The task was to find the share of Zn replaced by Be that brought the density of Mg3Zn3Cd2S8 (Cmm2) to 3.32 g/cm³, within 0.02 g/cm³. Calculations were done with PET-OMat-S in UPET. Only the settings 0, 33.3, 66.7 and 100 % were accessible to the calculations.

Starting at 66.7 %, we obtained 3.16 g/cm³. The result fell short of the target. To find the direction, a second run followed at 33.3 %, which gave 3.31 g/cm³. That result lay close enough to the target of 3.32 g/cm³, so no further runs were made.